## Screening crystals that contain titanium by formation energy

This part records a search among 12 crystals that contain titanium for a formation energy of -0.59 eV/atom, within 0.10 eV/atom. Each candidate was calculated on its own with r2SCAN in VASP 6.6.1. Earlier calculations give the mean nearest-neighbour distance for all candidates. I list them below.

```
candidate      structure  mean nearest-neighbour distance (Å)
TiSi3O8             Cmmm                                1.790
Zr3TiO8           P4/mmm                                2.168
TiNbCu2             P4mm                                2.594
ZrTi2NbSi6Ge2         C2                                2.577
TiTaWN3               Pm                                2.162
Ti3Hg              Pm-3n                                2.665
Ti3InN4            Pm-3m                                2.183
ZrTi2NbSi4          Pmm2                                2.616
TiTe             WC type                                2.795
TiTaSi2           P2_1/m                                2.481
TiAl3             I4/mmm                                2.702
ZrTi3Si8            Amm2                                2.503
```

I chose candidates using a trend from earlier results for crystals that contain titanium. Within this group, a larger mean nearest-neighbour distance is mostly accompanied by a higher formation energy. I calculated TiSi3O8 first. The result was -2.96 eV/atom. To bring the value up, I turned to a crystal with a larger mean nearest-neighbour distance. That was ZrTi3Si8, at 2.503 Å, which gave -0.56 eV/atom. With this result within the tolerance, the search is over after two runs, and this is the crystal I was after.